One at a time, candidates from 12 crystals that contain cobalt are calculated with PBE+U in VASP 6.6.1, until one shows a band gap on the k-point mesh of 1.20 eV within 0.09 eV. Gaps under 0.1 eV are given as zero.

Already available for all candidates is the mean atomic mass, listed here:

| candidate | mean atomic mass (u) |
|---|---|
| TbCo7O12 (Im-3) | 38.17 |
| EuTiCo11 (Imm2) | 65.24 |
| FeCo2F9 (P1) | 28.72 |
| Ba2CoRuO6 (P3m1) | 53.07 |
| Zn7Fe2CoO10 (P1) | 39.41 |
| FeCoF5 (P2_1/c) | 29.97 |
| ZrCo2O5 (Cmcm) | 36.14 |
| ZnCoAgF6 (P-31c) | 38.46 |
| Ba2CrCoO5 (Ima2) | 51.73 |
| SrCoF5 (C2/c) | 34.51 |
| Fe2CoCu3O6 (C2/m) | 38.10 |
| Rb2K2Co3O6 (C2/m) | 40.15 |

Earlier results for crystals that contain cobalt show that those with a higher mean atomic mass mostly have a smaller band gap on the k-point mesh. This guides the choice of the next candidate.

The search starts with ZnCoAgF6, whose band gap on the k-point mesh comes out as 0.00 eV. The value falls short of the target. Next is FeCo2F9, which has a lower mean atomic mass (28.72 u), and it gives 2.17 eV. On a straight line through the two latest results, the target corresponds to a mean atomic mass near 33.07 u. Next is SrCoF5, the closest of those left at 34.51 u. It gives 2.28 eV. The result for SrCoF5 moved away from the target, against the rule of thumb, so the mean atomic mass is not all that counts. The search continues. Since the value is too high, the search turns to a higher mean atomic mass, choosing TbCo7O12 (38.17 u). It gives 0.82 eV. A linear estimate places the target at a mean atomic mass of about 37.22 u. The nearest candidate still available is Fe2CoCu3O6, with 38.10 u, and its result is 0.00 eV. Contrary to the rule of thumb, Fe2CoCu3O6 took the value further from the target. The mean atomic mass is evidently not the only factor, and the search goes on. Since the value is too low, the search turns to a lower mean atomic mass, choosing ZrCo2O5 (36.14 u). It gives 1.17 eV. This meets the target: ZrCo2O5 gives 1.17 eV. In all, six runs were needed.